## Which of the crystals of space group P2/m has the formation energy we want

So we have 10 crystals of space group P2/m to pick from. Target formation energy: -0.8002 eV/atom, tolerance 0.0200 eV/atom. Calculations are r2SCAN in VASP, one crystal at a time.

Each candidate has a known mean nearest-neighbour distance from earlier calculations. They are listed below.

| candidate | mean nearest-neighbour distance (Å) |
|---|---|
| Pb4TeSeS2 | 3.0503 |
| Ti3TaNb2C6 | 2.1784 |
| TaW2Mo | 2.7445 |
| HfTiTa4Nb4C10 | 2.2210 |
| W3MoSi8 | 2.5866 |
| ScAg2AsS4 | 2.6292 |
| ScAg2BiS4 | 2.6905 |
| ScAg2SbS4 | 2.6751 |
| ZrHfTi6N8 | 2.1466 |
| TiPtP2Cl2 | 2.3027 |

We look at earlier results for crystals of space group P2/m. Those with a larger mean nearest-neighbour distance mostly show a higher formation energy. So we choose with that in mind.

For ScAg2AsS4, the formation energy is -0.7392 eV/atom. That's our starting point. The value is too high, so we move to a smaller mean nearest-neighbour distance. We take W3MoSi8 (2.5866 Å) and get -0.3447 eV/atom. The rule of thumb didn't hold for W3MoSi8. Its result is further from the target. The mean nearest-neighbour distance alone doesn't decide it. We carry on. We need a smaller mean nearest-neighbour distance and take TiPtP2Cl2, with 2.3027 Å. It returns -0.4756 eV/atom. Too high. So next we want a smaller mean nearest-neighbour distance. That's ZrHfTi6N8, at 2.1466 Å. It gives -1.9484 eV/atom. A linear estimate from the last two results says: mean nearest-neighbour distance near 2.2683 Å. The nearest candidate left is HfTiTa4Nb4C10, with 2.2210 Å. Result: -0.8031 eV/atom. That is close enough to -0.8002 eV/atom. We are done after five runs.